Which of 14 crystals of space group P3m1 has an elastic constant C11 of 131.21 GPa, within 20.00 GPa? We calculate the elastic constant C11 for one candidate at a time, with PET-OMAD-S in UPET.

The volume per atom of every candidate is already known from earlier calculations. Here they are.

| candidate | volume per atom (Å³) |
|---|---|
| Zn2CdS3 | 20.969 |
| MgSnN2 | 14.044 |
| NaAgCl2 | 21.075 |
| CaGaGeH | 16.930 |
| AlGaIn2Sb4 | 31.627 |
| Al6SbAs2P3 | 22.524 |
| ZrNbCN | 11.380 |
| ZnCd5SeS5 | 24.348 |
| NbSi3C4 | 11.257 |
| Zr2Ta2CN | 14.669 |
| SrZnCdAs2 | 23.558 |
| HfTi2Mo3N6 | 9.982 |
| ScAl4GaN6 | 11.212 |
| Si2GeSnC2 | 15.342 |

Earlier results give a useful hint, at least for crystals of space group P3m1. The volumes per atom and elastic constants C11 mostly move in opposite directions. So a candidate with a larger volume per atom likely has a lower elastic constant C11. We start with Zr2Ta2CN. The result is 325.46 GPa. Too high. SrZnCdAs2 has a larger volume per atom, namely 23.558 Å³, so it comes next. It gives 102.75 GPa. A linear estimate points to a volume per atom near 22.422 Å³. The nearest remaining candidate is Al6SbAs2P3, with 22.524 Å³. Its result is 116.33 GPa. This is the crystal the search was looking for.